The biaxial strain in the (111) plane at which Si (diamond) reaches a target volume per atom

The question here is which biaxial strain in the (111) plane sets the volume per atom of Si (diamond) to 21.006 Å³, within 0.020 Å³, and we answer it with PBE calculations in GPAW. Only the settings 0, +0.5, +1 and +1.5 % are open to calculation.

At 0 %, the first run yields 20.520 Å³. The current result is too low. It is known that stretching a crystal usually gives it more volume. The search accordingly steps to +1 %, where the value becomes 20.847 Å³. A linear estimate from the last two runs places the target near +1.49 %. We run at +1.5 %, the closest setting available, and obtain 21.012 Å³. This lies within the tolerance of the target, so the search ends.